The ionisation energy of 10 films that contain tellurium is calculated one by one with PBE in VASP until one comes within 0.040 eV of 4.452 eV. Before these calculations, the structures were relaxed with PBEsol.

The following table lists the band gap of each candidate, taken from earlier calculations.

```
candidate,crystal structure,film,band gap (eV)
SnPb2TeSe2(010),Imm2,12.4 Å,0.699
Ge2Sb2Te5(100),P-1,10.2 Å,0.195
BaHfTe3(100),Pnma,16.1 Å,0.738
Cd5TeSeS3(11-20),R3m,4.2 Å,2.052
Hg2TeS(11-20),R3m,6.6 Å,0.789
In2Te5(100),I4/m,12.0 Å,1.009
ZnCdTe2(11-20),–,"9 Å, Te at the surface",1.642
GeSnTeS(11-20),R3m,8.3 Å,0.687
Ge3Sn2Te3Se2(010),Cm,6.3 Å,0.238
GeSnTeSe(11-20),R3m,8.4 Å,0.593
```

For films that contain tellurium, earlier results indicate that the band gap and the ionisation energy tend to rise together: a larger band gap mostly means a higher ionisation energy. The choice of candidates follows this. ZnCdTe2(11-20) is calculated first. Its ionisation energy is 5.233 eV. This is too high, so a crystal with a smaller band gap is next: BaHfTe3(100), whose band gap is 0.738 eV. It gives 5.111 eV. The result is too high. Turning to a smaller band gap, the next candidate is Ge2Sb2Te5(100) (0.195 eV), which gives 4.454 eV. The search ends here, as this crystal is the one that was looked for.